We sought the pressure at which the lattice parameter a of ZrHfPb2O6 (R3m) reaches 5.884 Å within 0.004 Å, using SevenNet-0 calculations in SevenNet. Calculations are available only at the following settings: 0, 1.5, 3 and 6 GPa.

The first run, at 0 GPa, gives 5.923 Å. It is known that pressure usually shortens the lattice parameters. As the value so far was too high, the search moved to 3 GPa, where the result was 5.884 Å. With the target of 5.884 Å reproduced within the tolerance, the search is complete.